**Tuning the mean nearest-neighbour distance of Ga3InSe4 (P3m1) by biaxial strain in the (0001) plane**

The question is which biaxial strain in the (0001) plane gives Ga3InSe4 (P3m1) a mean nearest-neighbour distance of 2.499 Å, within 0.001 Å. It was answered by calculations with SevenNet-l3i5+D3(BJ) in SevenNet 0.13.0. Bear in mind that we can only look at -1.5, -1, -0.5 and 0 %, since those are the settings for which runs can be done here.

The first run, at 0 %, gives 2.510 Å. The value so far is too high. Since stretching a crystal usually moves its atoms apart, the next setting to try is -1 %, which gives 2.503 Å.

From the last two runs, a linear estimate places the target at about -1.57 %. At -1.5 %, the closest available setting, the result is 2.499 Å. That meets the target within the tolerance, which ends the search after three runs.

All runs mentioned so far are collected in the following table, in the order they were carried out.

| strain (%) | mean nearest-neighbour distance (Å) |
|---|---|
| 0 | 2.510 |
| -1 | 2.503 |
| -1.5 | 2.499 |